Adjustment of biaxial strain in the (001) plane to set the basal-plane Drude plasma energy of Nb (bcc)

Question: at which biaxial strain in the (001) plane does the basal-plane Drude plasma energy of Nb (bcc) reach 9.557 eV, within 0.020 eV? The answer is obtained from PBE calculations in FLEUR MaX-R8.1. Structures: relaxed with PBEsol prior to the calculations reported here. Calculations are available only at -1.5, -0.75, +0.75 and +1.5 %.

At -0.75 %, the calculation yields 9.464 eV. The value falls short of the target. One run does not show which way to go, so the next is at +0.75 %, giving 9.270 eV. A straight line through the last two runs reaches the target at about -1.47 %. The nearest available setting is -1.5 %, which gives 9.565 eV. The deviation from the target 9.557 eV is within the tolerance, so the search stops here.